This search targets a volume per atom of 11.54 Å³, within 0.03 Å³, for Sr2MgB2O6 (C2/m). The variable is the biaxial strain in the (010) plane, and PBE calculations in VASP 6.6.1 supply each value. Only the settings -1.5, -0.75, 0, +0.75 and +1.5 % enter the calculations, so the answer must come from among them.

The first run, at 0 %, gives 11.70 Å³.

The value so far is too high. Since stretching a crystal usually gives it more volume, the search moves to -0.75 %, which gives 11.56 Å³. This meets the target of 11.54 Å³ within the tolerance, so no further runs are needed.